For Si5GeC6 (P3m1), the pressure giving a lattice parameter a of 3.1694 Å (within 0.0020 Å) is determined by GFN1-xTB calculations in tblite 0.8.0. Runs can be made at 0, 2, 4 and 6 GPa and at no other settings.

A first run at 0 GPa gives 3.1799 Å. The result so far is too high. The search continues on the side indicated by the fact that pressure usually shortens the lattice parameters, with 2 GPa giving 3.1693 Å. The result meets the target of 3.1694 Å within tolerance, so the search stops here, after two runs. An interpolation between runs gives about 1.98 GPa for exactly 3.1694 Å.